Which of the crystals of space group P-3m1 has the band gap we want?

Among 12 crystals of space group P-3m1, which one has a band gap of 1.981 eV, within 0.100 eV? I find out with HSE06+D3(BJ) calculations in VASP 6.6.1, one crystal at a time. All calculations start from structures relaxed with another method, r2SCAN+D3(BJ). The mean atomic mass of each candidate is already known and listed below.

| candidate | mean atomic mass (u) |
|---|---|
| BTe | 69.20 |
| TaPtSe4 | 115.32 |
| Al2TeSe | 65.13 |
| Mg2In2Te2Se3 | 85.60 |
| HfTaSe4 | 112.55 |
| V3SnSe8 | 75.28 |
| Mg2In2Te2S3 | 69.96 |
| Ga2TeSe | 86.50 |
| Mg2In2Te2O3 | 64.61 |
| BS | 21.44 |
| ZrTaSe4 | 98.01 |
| BeTe | 68.31 |

Earlier results for crystals of space group P-3m1 show that those with a higher mean atomic mass mostly have a smaller band gap. I use this to choose the next candidate.

I begin the search with TaPtSe4 and obtain 0.000 eV.

This is too low, so I take a crystal with a lower mean atomic mass next: Mg2In2Te2S3, whose mean atomic mass is 69.96 u. It gives 1.921 eV.

With this result I have found the crystal I was looking for.